Films with (11-20) faces that contain sulfur: finding a match for a target electron affinity

Here we have 9 films with (11-20) faces that contain sulfur, and we want the one whose electron affinity is 3.415 eV, within 0.070 eV. We'll compute electron affinity candidate by candidate with WC in SIESTA. The geometries come from an earlier relaxation with PBEsol. Earlier calculations give us the band gap for each candidate, listed here:

| candidate | crystal structure | film | band gap (eV) |
|---|---|---|---|
| KBiS2(11-20) | – | 10 Å, K at the surface | 1.17 |
| Rb2K3Bi5S10(11-20) | – | 10 Å, Rb at the surface | 1.20 |
| ZrHgS3(11-20) | R-3c | 9.9 Å | 1.06 |
| ZnBe3Se2S2(11-20) | R3m | 5.4 Å | 1.71 |
| K3Na2Bi5S10(11-20) | – | 10 Å, Na at the surface | 1.08 |
| Mg2Zn3S5(11-20) | R3m | 7.7 Å | 3.07 |
| MgCdSeS(11-20) | R3m | 6.2 Å | 2.41 |
| K3Ag2Bi5S10(11-20) | – | 10 Å, Ag at the surface | 0.75 |
| La2SO2(11-20) | P-3m1 | 8.0 Å | 2.48 |

So to pick the next candidate, we lean on what earlier results show for films with (11-20) faces that contain sulfur: those with a larger band gap mostly have a smaller electron affinity.

1. We start with ZnBe3Se2S2(11-20), and its electron affinity comes out at 4.406 eV.
2. The value being too high, the search turns to La2SO2(11-20), which has a larger band gap (2.48 eV). Its calculated value is 1.460 eV.
3. This is too low. A crystal with a smaller band gap is next. This is MgCdSeS(11-20), with a band gap of 2.41 eV. It gives 3.583 eV.

If you put the results so far next to the rule that guided the search, the window for band gap is 2.41 eV to 2.48 eV. That's where the crystal we're after should be. The trouble is that none of the remaining candidates lands there. Our nearest result is for MgCdSeS(11-20): 3.583 eV.